The question here concerns Ta4CN (P312): what biaxial strain in the (11-20) plane brings its density to 15.68 g/cm³, give or take 0.03 g/cm³? Calculations with PBEsol, carried out in VASP 6.6.1, provide the answer. The calculations, however, can only be carried out at -1.6, -0.8, 0, +0.8 and +1.6 %, and at no other settings.

We begin at +0.8 %, where the calculation yields 15.40 g/cm³. The result up to this point is too low. It is known that stretching a crystal usually lowers its density, so the setting has to be shifted accordingly, and with -0.8 % the calculation gives 15.68 g/cm³. That is within the tolerance around the target of 15.68 g/cm³, which brings the search to an end.